## Crystals that contain mercury with a target longitudinal speed of sound: a computational search

Among 11 crystals that contain mercury, we seek one with a longitudinal speed of sound of 3.971 km/s within 0.060 km/s. The longitudinal speed of sound is calculated for one candidate at a time with r2SCAN+D3(BJ) in GPAW. Previously calculated values of the mean nearest-neighbour distance are available for all candidates and are reported in the table that follows.

| candidate | mean nearest-neighbour distance (Å) |
|---|---|
| LiHg (CsCl type) | 2.837 |
| HgTe (zinc blende) | 2.831 |
| Zn3HgSe2S2 (P3m1) | 2.399 |
| LiMg2Hg (Heusler) | 2.894 |
| HgCdTe2 (P3m1) | 2.822 |
| ZnHgSe2 (P6_3mc) | 2.491 |
| ZnHg2Te2S (P3m1) | 2.630 |
| Mg3HgSe2S2 (P3m1) | 2.505 |
| HgCdSe2 (P-4m2) | 2.648 |
| ZnHgS2 (P6_3mc) | 2.371 |
| HgSe (zinc blende) | 2.671 |

For crystals that contain mercury, prior data suggest that the mean nearest-neighbour distance and the longitudinal speed of sound move in opposite directions: a larger mean nearest-neighbour distance mostly coincides with a lower longitudinal speed of sound. This relation is used to guide the search.

The first candidate is ZnHg2Te2S, with a calculated longitudinal speed of sound of 3.002 km/s. The value lies below the target. The next candidate, ZnHgS2, has a smaller mean nearest-neighbour distance of 2.371 Å and gives 3.990 km/s. With this result, the desired crystal has been found after two runs in total.